To find the strain along [100] under uniaxial stress at which the volume per atom of MgSiO3 (Pnma) is 8.09 Å³, within 0.01 Å³, I ran a series of calculations with PET-MAD-S 1.6 in UPET. I should add that I can only run the calculations at -0.75, 0, +0.75 and +1.5 % and at nothing in between.

I started at +0.75 % and got 8.16 Å³.

Since the value was too high and stretching a crystal usually gives it more volume, the sensible next step was -0.75 %. It gave 8.09 Å³. Since this lies within the tolerance, the search was complete after two runs.